Using GPAW with PBE, we looked for the biaxial strain in the (110) plane at which MnFe3 (P4/mmm) attains an in-plane stress of 4.5 GPa, accepting results within 0.5 GPa. Runs are available at -2, -1, +1 and +2 % and at no other settings.

A first run at -1 % returns -2.4 GPa. The value so far is too low. Since more stretching needs more tensile stress, the next run moved to +1 %, which gave 2.4 GPa. A straight line through the last two runs reaches the target at about +1.9 %. The nearest available setting is +2 %, which gives 4.8 GPa. That result lies within the tolerance, and no further runs were needed. The search took three runs in total.

All of the runs described above are summarised in the following table, in chronological order.

| strain (%) | in-plane stress (GPa) |
|---|---|
| -1 | -2.4 |
| 1 | 2.4 |
| 2 | 4.8 |